Calculations with SevenNet-0, run in SevenNet, are used to find the share of Ni replaced by Co that brings the formation energy of In4Ni6AgPd (Pmm2) to 0.152 eV/atom, allowing 0.008 eV/atom either way. The choice is limited, as the calculations can be carried out only at 0, 16.7, 50, 83.3 and 100 %.

Starting at 50 %, we obtain 0.082 eV/atom. The result lies below the target. To learn which way to move, we need a second point, so the next run is at 100 %. It comes out at 0.172 eV/atom. A linear estimate from the last two runs points to roughly 89 %, so the next run is at 83.3 %, the nearest available, giving 0.153 eV/atom. That is within the tolerance, so the search stops here.

The full sequence of calculations, as described above, is set out in the table below.

| share replaced (%) | formation energy (eV/atom) |
|---|---|
| 50 | 0.082 |
| 100 | 0.172 |
| 83.3 | 0.153 |